# Data on crystals that contain sulfur: selection by band gap

Which of 10 crystals that contain sulfur has a band gap of 3.0 eV, within 0.1 eV? The band gap is calculated for one candidate at a time, with revPBE in Quantum ESPRESSO.

The candidates are listed below together with their known mean atomic mass.

```
candidate	structure	mean atomic mass (u)
LuS	rock salt	103.52
SrMgS2	R-3m	44.01
SrS	rock salt	59.84
BaMgS2	R-3m	56.44
ZnS	wurtzite	48.72
CaS	rock salt	36.07
SrSnS3	Amm2	60.50
Mg2SeS	P3m1	39.91
CaMgS2	R-3m	32.13
MgS	zinc blende	28.18
```

A trend known from earlier results for crystals that contain sulfur was used: a higher mean atomic mass mostly goes with a smaller band gap. First, CaS is calculated, giving a band gap of 2.5 eV. Since the value is too low, a candidate with a lower mean atomic mass is chosen. MgS (28.18 u) gives 3.4 eV. A straight line through the last two results puts the target at a mean atomic mass of about 31.69 u. Of the remaining candidates, CaMgS2 comes closest (32.13 u), and it gives 2.9 eV. The target of 3.0 eV is matched within the tolerance by this crystal, and the search was closed after three runs.